**Matching a target formation energy within a set of crystals of space group Pm that contain sulfur**

We calculate the formation energy of 10 crystals of space group Pm that contain sulfur one by one with PET-OMat-S+D3(BJ) in UPET 0.3.1 until one reaches -0.542 eV/atom within 0.020 eV/atom. Each candidate comes with a known mean atomic mass, collected in the table below.

| candidate | mean atomic mass (u) |
|---|---|
| Sb2TeSeS | 96 |
| Bi4Sb4Te3Se3S6 | 107 |
| Mg3Cd3Te4S2 | 82 |
| In8Se5S3 | 88 |
| W3MoTe2SeS5 | 95 |
| Hg4Te2SeS | 146 |
| WMoTeS3 | 84 |
| Sb4Te4SeS | 111 |
| ZrSn3Se5S3 | 78 |
| Hf2TeSeS2 | 105 |

The choice follows a trend from earlier results for crystals of space group Pm that contain sulfur: where the mean atomic mass is higher, the formation energy is mostly higher as well. We calculate Hg4Te2SeS first and obtain -0.106 eV/atom. This is too high, so we turn to a crystal with a lower mean atomic mass: Sb4Te4SeS, with 111 u, which gives -0.166 eV/atom. The result is too high. A lower mean atomic mass points to In8Se5S3, with 88 u, and the calculation gives -0.529 eV/atom. With this value within the tolerance, the search has found its crystal after three runs.